**Finding a crystal with a chosen density of states near the Fermi level among films with (001) faces that contain palladium**

There are 10 films with (001) faces that contain palladium to choose from. We want one whose density of states near the Fermi level is 1.5 states/eV per atom, within 0.1 states/eV per atom, and we calculate one candidate at a time with PBEsol in the unnamed code.

Earlier calculations provide a useful starting point. The table lists the mean nearest-neighbour distance of every candidate.

```
candidate        crystal structure                     film  mean nearest-neighbour distance (Å)
Ni3PdSi4(001)                    –  11 Å, Pd at the surface                                 2.28
AlInPd16(001)                    –   8 Å, In at the surface                                 2.69
PdSe2(001)                    Pa-3                    6.3 Å                                 2.46
NiPd2RuGe2(001)              P-4m2                    6.4 Å                                 2.53
Pd(001)                        fcc                    7.8 Å                                 2.72
AlPd4Si3(001)                    –  12 Å, Al at the surface                                 2.42
Co2PdRuSi4(001)                  –   9 Å, Pd at the surface                                 2.34
Pd4S(001)                  P-42_1c                    8.3 Å                                 2.28
Cu3Pd(001)                       –  14 Å, Pd at the surface                                 2.52
PdGe(001)                     Pnma                   12.4 Å                                 2.48
```

Among films with (001) faces that contain palladium, a larger mean nearest-neighbour distance has mostly gone with a higher density of states near the Fermi level in earlier results. This helps us decide which candidate to try.

1. The search opens with Cu3Pd(001), whose density of states near the Fermi level turns out to be 0.5 states/eV per atom.
2. Too low. To bring the value up, we move to a larger mean nearest-neighbour distance. The next candidate is Pd(001) with 2.72 Å, and it gives 2.1 states/eV per atom.
3. A linear estimate from the last two results points to a mean nearest-neighbour distance of about 2.65 Å. Among the remaining crystals, AlInPd16(001) is closest at 2.69 Å, and it yields 1.2 states/eV per atom.

Let us take stock. The results so far, combined with the rule that guided our choices, say that the crystal we seek should have a mean nearest-neighbour distance between 2.69 Å and 2.72 Å. Checking the list of untried candidates, we find none in this range. The search therefore ends without a find. For comparison, the closest value seen across three runs was 1.2 states/eV per atom, for AlInPd16(001).